# Screening crystals that contain gallium for a given minimum direct gap

Among 15 crystals that contain gallium, a crystal is sought whose minimum direct gap is 0.8 eV ± 0.1 eV. Candidates are calculated one by one with PBE+rVV10L in VASP 6.6.1. Crystal structures were relaxed beforehand with PBE. The mean atomic mass of each candidate is already known and is listed below.

\begin{tabular}{lrr}
\hline
candidate & structure & mean atomic mass (u) \\
\hline
ScGaIn2N4 & Cmmm & 50 \\
ScGa2InN4 & R3m & 44 \\
ScGaO3 & Cm & 33 \\
GaAgSbCl & R3m & 84 \\
YScGa2N4 & R3m & 41 \\
AlGaInAs3 & Imm2 & 73 \\
Ga2AsP & C2 & 61 \\
AlGaCu2Te4 & I-4 & 92 \\
Sr2NbGaO6 & Fm-3m & 43 \\
GaInN2 & R-3m & 53 \\
GaInO3 & Cm & 47 \\
ScAlGa2N4 & R3m & 33 \\
Ga5InP6 & Cm & 54 \\
AlGaO3 & Cm & 29 \\
AlGaO3 & R32 & 29 \\
\hline
\end{tabular}

Among crystals that contain gallium, a higher mean atomic mass has in earlier results mostly gone with a smaller minimum direct gap. The choice of candidates follows this rule.

1. Starting with ScGaO3, the calculated minimum direct gap is 2.8 eV.
2. The result exceeds the target. The next candidate has a higher mean atomic mass: Ga2AsP (61 u), giving 0.8 eV.

With this result the crystal matches the target of 0.8 eV within the tolerance, and the search stops.